For Al6CuPt2 (P-3m1), the thickness of a film with (10-10) faces is varied until the mean nearest-neighbour distance equals 2.4776 Å within 0.0040 Å. Each run is a PET-MAD-S 1.6 calculation in UPET 0.3.1. Calculations can be carried out for 3.6, 7.2, 10.8 and 14.3 Å only, and at no other setting.

The first run, at 7.2 Å, gives 2.4414 Å. Since the result falls short of the target and a single point gives no direction, a probe at 14.3 Å follows. It returns 2.4787 Å. This is within tolerance of the target, and the search ends.